Biaxial strain in the (100) plane as a control on the mean nearest-neighbour distance of BaTiO3 (Amm2)

We search for the biaxial strain in the (100) plane that brings the mean nearest-neighbour distance of BaTiO3 (Amm2) to 2.0555 Å, with a tolerance of 0.0010 Å. Each run uses PBE in VASP. The choice of settings is limited to -2.4, -1.2, 0, +1.2 and +2.4 %.

We start at 0 % and obtain 2.0691 Å. Since the value is too high and the direction is unknown, we try +1.2 %. This gives 2.0619 Å. Fitting a straight line to the last two results puts the target near +2.3 %. The run at +2.4 %, the nearest setting, gives 2.0550 Å. The result lies within the tolerance, and the target of 2.0555 Å is met after three runs.

The following table summarizes every run in the order in which it was performed.

```
strain (%)	mean nearest-neighbour distance (Å)
0	2.0691
1.2	2.0619
2.4	2.0550
```